# Searching among crystals of space group Fm-3m for a prescribed formation energy

Among 14 crystals of space group Fm-3m, we look for one whose formation energy comes to -2.616 eV/atom within 0.100 eV/atom, calculating the formation energy with r2SCAN in the unnamed plane-wave code for one candidate after another.

Earlier calculations provide the mean nearest-neighbour distance for every candidate, as collected below.

```
candidate  mean nearest-neighbour distance (Å)
PbF3                                      2.12
GaPb3                                     3.33
Ba2ZnMoO6                                 2.13
Cs2GeF6                                   2.12
La2RuSbO6                                 2.17
LaMg3                                     3.25
InAg7                                     2.93
KScTi2O6                                  2.08
AlCu7                                     2.55
Fe7Ni                                     2.56
Ba2LaTaO6                                 2.25
KBaTi2O6                                  2.15
Lu2Sc6CN                                  2.50
AlAg7                                     2.89
```

Previous calculations on crystals of space group Fm-3m indicate that the formation energy is mostly higher where the mean nearest-neighbour distance is larger. This relation, limited to crystals of space group Fm-3m, is used to choose the next candidate. A first calculation, for LaMg3, gives -0.155 eV/atom. This is too high, so a crystal with a smaller mean nearest-neighbour distance comes next: Lu2Sc6CN, whose mean nearest-neighbour distance is 2.50 Å. It gives -0.401 eV/atom. To bring the result down, a crystal with a smaller mean nearest-neighbour distance is chosen, namely KScTi2O6 at 2.08 Å, and it yields -2.940 eV/atom. Joining the last two results by a straight line suggests a mean nearest-neighbour distance of about 2.13 Å for the target. Among the crystals not yet calculated, Ba2ZnMoO6, with 2.13 Å, lies nearest, and its result is -2.592 eV/atom. The value lies within the tolerance, so this is the crystal the search was meant to find.